Our aim is a crystal with an elastic constant C33 of 109.9 GPa, within 8.0 GPa, among 13 crystals of space group R3m. We calculate candidates one after the other with MACE-MPA-0 in MACE. For each candidate, the mean nearest-neighbour distance is already known from earlier calculations:

| candidate | mean nearest-neighbour distance (Å) |
|---|---|
| TaWSiC | 2.25 |
| VGaC2 | 1.92 |
| AlIn3SbP3 | 2.51 |
| MnSbO3 | 2.01 |
| MgCd4S5 | 2.54 |
| AlGaBiSb | 2.71 |
| Ge4SeS7 | 2.44 |
| Sc3AlGaN5 | 2.17 |
| Al2In3As4P | 2.52 |
| Ga2In5N7 | 2.09 |
| Al5B2As5P2 | 2.30 |
| Mg3GaInO6 | 1.99 |
| MgSc2O4 | 2.04 |

Earlier results for crystals of space group R3m show that those with a larger mean nearest-neighbour distance mostly have a lower elastic constant C33, and this guides the choice.

We start with MgCd4S5, which gives 85.1 GPa. The result is too low, so we move to a crystal with a smaller mean nearest-neighbour distance: AlIn3SbP3, with 2.51 Å. It gives 115.9 GPa. This crystal meets the criterion, and the search closes.